Of 12 crystals that contain caesium, I want the one whose minimum direct gap is 5.9 eV, within 0.2 eV. Calculations with PBE0@PBE in GPAW 26.7.0 are done for one candidate at a time. These calculations start from structures relaxed earlier with PBEsol.

Each candidate's mean atomic mass is already available and appears in the table below.

\begin{tabular}{lr}
\hline
candidate & mean atomic mass (u) \\
\hline
CsMgCl3 (P6\_3/mmc) & 52.71 \\
CsI (rock salt) & 129.91 \\
CsH (rock salt) & 66.96 \\
CsPbI3 (cubic perovskite) & 144.16 \\
Cs2GeCl6 (Fm-3m) & 61.24 \\
CsNaF2 (R-3m) & 48.47 \\
CsRbSnF6 (P3m1) & 50.12 \\
Cs6ZnSnSe6 (Cm) & 103.96 \\
CsRbICl (P4mm) & 95.18 \\
CsSnI3 (Pnma) & 126.46 \\
Cs2TeI3Cl3 (R3m) & 97.83 \\
Cs2GeSnCl6 (P4/m) & 66.99 \\
\hline
\end{tabular}

Among crystals that contain caesium, the mean atomic mass and the minimum direct gap have mostly moved in opposite directions in earlier results: where the mean atomic mass is higher, the minimum direct gap is usually smaller. The search uses this as a guide. The first candidate is CsRbSnF6, and its minimum direct gap comes out as 8.6 eV. Since the value is too high, a higher mean atomic mass is needed. CsRbICl has 95.18 u and gives 5.9 eV. The search is complete after two runs, since this crystal is the one that was looked for.